### Finding the share of Zr replaced by Hf that gives ZrN (rock salt) a chosen volume per atom

We want the volume per atom of ZrN (rock salt) to come to 11.50 Å³, give or take 0.03 Å³, by changing the share of Zr replaced by Hf. Each run is a calculation with r2SCAN in VASP. Only the following settings are available for runs: 0, 25, 50, 75 and 100 %.

A first calculation at 25 % yields 11.92 Å³. We are above the target and do not yet know in which direction the value falls, so a second run is made at 75 %. It yields 11.63 Å³. If the value changes linearly, the target lies at about 97 %. So we take 100 %, the nearest setting, and find 11.48 Å³. That is within the tolerance, and the search is complete.